**Adjusting biaxial strain in the (001) plane to reach a specified in-plane stress in HfTiSi2 (Pmc2_1)**

The aim is to find the biaxial strain in the (001) plane at which HfTiSi2 (Pmc2_1) has an in-plane stress of 0.84 GPa, within 0.20 GPa. Each run is a CHGNet 0.3.0 calculation in the chgnet package. Calculations are limited to -1.5, -0.75, +0.75 and +1.5 %.

At -0.75 %, the result is -0.90 GPa. The search moves to +1.5 %, because the value is too low and more stretching needs more tensile stress. At +1.5 % the result is 1.73 GPa. From the last two runs, a linear estimate gives roughly +0.74 %. The closest setting that can be used is +0.75 %. It yields 0.91 GPa. This matches the target within tolerance. Three runs in total.

All runs described above are listed below in the order in which they were made.

```
strain (%)  in-plane stress (GPa)
-0.75                       -0.90
1.5                          1.73
0.75                         0.91
```